This section follows a search among 12 crystals of space group Immm for a formation energy of -0.37 eV/atom, within 0.06 eV/atom, in which the candidates are calculated one at a time with PBE in Quantum ESPRESSO 7.5. The table below gives the mean nearest-neighbour distance of every candidate, taken from earlier calculations.

```
candidate,mean nearest-neighbour distance (Å)
Hf3Mo2N5,2.215
Hf2TiO6,2.138
BiSbTe3,3.121
Hf3V2N5,2.189
WSn3O8,2.034
HfTi2CN2,2.179
Ge3Se2S,2.767
Nb5C2N3,2.198
CdAg2,2.964
Al8Ni2Cu4IrRu,2.547
Al2InN3,2.062
Sc2GaN3,2.190
```

In earlier results for crystals of space group Immm, the mean nearest-neighbour distance and the formation energy have mostly risen together, so that a larger mean nearest-neighbour distance points to a higher formation energy. This serves as a guide for the search.

The first candidate is Al8Ni2Cu4IrRu, whose formation energy comes out as -0.47 eV/atom. Since the result falls short of the target, we turn to a larger mean nearest-neighbour distance and take CdAg2, with 2.964 Å, which gives -0.06 eV/atom. The last two results, read as a straight line, place the target at a mean nearest-neighbour distance of about 2.649 Å. This points to Ge3Se2S, the nearest of the remaining candidates at 2.767 Å, which gives -0.21 eV/atom. The search ends after three runs without a crystal that meets the requirement. Both the values obtained and the guiding rule indicate that a mean nearest-neighbour distance between 2.547 Å and 2.767 Å would be needed, yet no untried candidate has a mean nearest-neighbour distance in that range. Of the crystals examined, Al8Ni2Cu4IrRu came nearest, with -0.47 eV/atom.